Which of 12 crystals of four elements has a minimum direct gap of 0.4 eV within 0.1 eV? Candidates are calculated one after the other with r2SCAN in VASP. Values of volume per atom for each candidate, from earlier calculations, are listed below.

| candidate | volume per atom (Å³) |
|---|---|
| RbScHf2O6 (P4/mmm) | 14.802 |
| AlTlAsP (R3m) | 25.079 |
| SnPbTeSe (R3m) | 30.890 |
| ScAl3In2N6 (P3m1) | 12.794 |
| Ca3HfTi2O9 (P-3m1) | 12.187 |
| Ti2InAgO6 (I-42m) | 11.095 |
| AlGa4In3N8 (Pm) | 12.800 |
| Rb2KVO8 (I-42m) | 15.281 |
| KScSn2O6 (P4/mmm) | 12.790 |
| AlInCu2Te4 (I-4) | 28.828 |
| SrAl2SnO6 (R32) | 10.405 |
| Ag6AsPS6 (R3) | 21.408 |

For crystals of four elements, earlier results indicate that a larger volume per atom mostly goes with a smaller minimum direct gap. The next candidate is chosen on this basis.

The search starts with Ti2InAgO6, which gives 2.0 eV. Since the value is above the target, AlTlAsP is chosen next for its larger volume per atom of 25.079 Å³. It yields 0.5 eV. With this result the target of 0.4 eV is met. This is the crystal sought.